# Matching a wanted effective hole mass for Ge3SnTeSe3 (Pm) by adjusting the biaxial strain in the (001) plane

The task is to find the biaxial strain in the (001) plane that puts the effective hole mass of Ge3SnTeSe3 (Pm) at 0.519 mₑ, with a tolerance of 0.007 mₑ. We calculate with optB86b-vdW, using VASP 6.6.1. Before these calculations, the structures had been relaxed with rVV10. The available settings are 0, +0.8, +1.6 and +2.4 %. There are no runs at any other setting.

At 0 %, the result is 0.385 mₑ. Too low at an extreme setting means the search can only move one way. The next run uses +0.8 % and returns 0.408 mₑ. Closer, but not there yet. Further in the same direction, at +1.6 %, we get 0.443 mₑ. That moved toward the target without reaching it. The next run, further on at +2.4 %, gives 0.519 mₑ. This lies within the tolerance of the target, and the search is done.